Screening of crystals that contain selenium for a given band gap

Among 13 crystals that contain selenium, a crystal with a band gap of 2.7 eV, within 0.2 eV, is sought. Candidates are calculated one after another with mBJ, using VASP 6.6.1. The geometries were not optimized with the present method. They had been relaxed with PBEsol in advance.

Values of mean atomic mass, already available for each candidate, are as follows.

| candidate | mean atomic mass (u) |
|---|---|
| ZnBe3Se2S2 (P3m1) | 39 |
| K2Ag2TeSe (P4mm) | 83 |
| Sn2Sb2Te4Se (Cm) | 119 |
| Zn2CdSe2S (I-4m2) | 72 |
| Cd2Sn2SeS3 (Cm) | 80 |
| Co2GeSeS2 (P2_1) | 56 |
| Cd4Te2SeS (P3m1) | 102 |
| Cu2ZnSnSe4 (I-42m) | 78 |
| CdSe2O5 (C2/c) | 44 |
| Mg4TeSeS2 (P3m1) | 46 |
| Mg3SeS2 (I-4m2) | 36 |
| AlTlSe2 (I4/mcm) | 97 |
| Ge6TeSe3S2 (P1) | 72 |

Among crystals that contain selenium, earlier results indicate that a higher mean atomic mass mostly goes with a smaller band gap. The search uses this as a guide.

1. The first crystal taken up is ZnBe3Se2S2, and its band gap is found to be 4.1 eV.
2. The result lies above the target. Moving to a higher mean atomic mass, the next candidate is Co2GeSeS2 (56 u), which gives 0.3 eV.
3. To bring the result up, a candidate with a lower mean atomic mass is needed. The next calculation is for CdSe2O5, with a mean atomic mass of 44 u, and gives 4.2 eV.
4. From the last two results, a straight line gives a mean atomic mass of about 49 u as the estimate for the target. The candidate closest to it among those remaining is Mg4TeSeS2 (46 u), for which the calculation gives 2.7 eV.

The calculation for Mg4TeSeS2 gives 2.7 eV, which meets the target of 2.7 eV. In total, four runs were required.